Picking one of the crystals of space group Pm by its transverse speed of sound

Our question: which of 9 crystals of space group Pm has a transverse speed of sound of 2.2 km/s, within 0.1 km/s? We calculate the transverse speed of sound for one candidate at a time, with MACE-MPA-0 in MACE.

The table below lists the mean atomic mass of each candidate. These values are already known.

```
candidate     mean atomic mass (u)
BaZrAl4Si3Ge                    49
PdPt2IrSi4                     100
Pt4Si3Ge                       117
PdPtSiGe                       101
Ga4Sb2AsP                       79
Co6Ni2Si3Ge                     52
AlGaIn6P8                       65
Ni6PdIrSi8                      55
HfCo3Si4                        58
```

For crystals of space group Pm, past results show a trend. When the mean atomic mass is higher, the transverse speed of sound is mostly lower. We let this guide the search.

Candidate one is HfCo3Si4, with a result of 2.8 km/s. Above the target, so the next candidate should have a higher mean atomic mass. PdPt2IrSi4, at 100 u, gives 2.6 km/s. Too high, so the next pick has a higher mean atomic mass. That is Pt4Si3Ge, at 117 u, and it comes out at 2.2 km/s. We have found the crystal we were looking for. The search is over.